## Searching crystals that contain phosphorus for a wanted minimum direct gap

Problem: which of 12 crystals that contain phosphorus has a minimum direct gap of 0.45 eV, to within 0.05 eV? We calculate the minimum direct gap with rSCAN in VASP, one candidate at a time. We did not relax the structures again, since they had already been relaxed with r2SCAN.

The mean atomic mass is already known for every candidate and is listed below.

```
candidate    structure  mean atomic mass (u)
Al5SbAs2P2         R3m                    47
Ga5As3P2          Imm2                    64
Ga2BP3          Cmc2_1                    41
NaMgP           P4/nmm                    26
B5SbAs2P2          R3m                    39
AlGa2As2P         Imm2                    58
GaPO4              I-4                    27
NaZnP           P4/nmm                    40
B7Sb3P4            R3m                    40
Ga2BAs2P          Imm2                    55
Ga2In3As3P2        R3m                    77
Mg3P2            Pn-3m                    27
```

In earlier work on crystals that contain phosphorus, crystals with a higher mean atomic mass mostly had a smaller minimum direct gap. We rely on this trend, within crystals that contain phosphorus, to pick the next candidate.

1. For GaPO4, the first crystal we calculate, the minimum direct gap is 5.74 eV.
2. The value exceeds the target. Next is Ga5As3P2, with a higher mean atomic mass, namely 64 u. The calculation gives 1.41 eV.
3. A linear estimate from the last two points suggests a mean atomic mass near 72 u. The closest remaining candidate is Ga2In3As3P2, at 77 u, which gives 0.46 eV.

The search ends here, since this is the crystal we wanted.